## Finding the pressure that gives RuSi (P2_13) a chosen maximum zone-centre phonon frequency without LO shift

The aim is to find the pressure that gives RuSi (P2_13) a maximum zone-centre phonon frequency without LO shift of 440.0 cm⁻¹, to within 0.5 cm⁻¹. Runs with PET-OMat-S in UPET settle the question. Runs are available only at the following settings: 0, 1.5, 3, 4.5 and 6 GPa.

Starting at 1.5 GPa, the calculation gives 432.8 cm⁻¹. That is too low. One run does not show which way to go, so a second run follows at 3 GPa. It gives 435.4 cm⁻¹. A linear estimate based on the last two runs suggests 5.7 GPa. Since 6 GPa is the nearest setting available, that is where the next run goes. It gives 440.3 cm⁻¹. This is close enough to 440.0 cm⁻¹, so no further runs are needed.

The following table gathers every run described so far, listed in the order they were done.

```
pressure (GPa)  max. phonon at Γ, no LO shift (cm⁻¹)
1.5                                            432.8
3                                              435.4
6                                              440.3
```